To find out at which pressure the band gap of MgZn2O3 (P3m1) equals 2.993 eV within 0.006 eV, a series of HSE06@PBE runs was made in GPAW 26.7.0. Before these calculations, all structures had been relaxed with PBE. Keep in mind that results exist only at 0, 2, 4 and 6 GPa.

The first run, at 0 GPa, gives 2.948 eV. At the end of the range, the first run gave a value that is too low. That leaves settings on one side only. Next is 4 GPa, which gives 3.037 eV. From the last two runs, a linear estimate gives roughly 2.0 GPa. The next run is at 2 GPa, the nearest available, and gives 2.996 eV. This lands within the tolerance around the target of 2.993 eV, so no further runs are needed.